Which of the crystals that contain carbon has the wanted minimum direct gap?

Which of 11 crystals that contain carbon has a minimum direct gap of 5.32 eV, within 0.20 eV? We calculate the minimum direct gap with r2SCAN in VASP, one candidate at a time. Before these calculations, the structures had been relaxed with another method, PBE.

The following table shows the known mean atomic mass of each candidate.

| candidate | mean atomic mass (u) |
|---|---|
| SiSnC2 (P-4m2) | 42.70 |
| Y3C2I (P-3m1) | 69.61 |
| Si4GeC5 (I-4m2) | 24.50 |
| TiInCN (R3m) | 47.18 |
| Li2CO3 (C2/m) | 12.31 |
| SiC (zinc blende) | 20.05 |
| Ge2CO6 (C222) | 28.14 |
| NaYC2O6 (C2) | 23.19 |
| Sn2CN4 (Pm) | 43.64 |
| Si7PbC8 (P3m1) | 31.24 |
| Rb2PdC2 (P-3m1) | 60.28 |

Earlier results for crystals that contain carbon show that those with a higher mean atomic mass mostly have a smaller minimum direct gap. We use this to guide the choice of the next candidate.

1. We begin with Rb2PdC2. Its minimum direct gap comes out as 1.67 eV.
2. Since the result is below the target, we look for a lower mean atomic mass. Ge2CO6, at 28.14 u, gives 3.80 eV.
3. That is too low. Moving to a lower mean atomic mass, we take Li2CO3, whose mean atomic mass is 12.31 u. Its result is 5.35 eV.

The search ends with Li2CO3, whose value of 5.35 eV meets the target.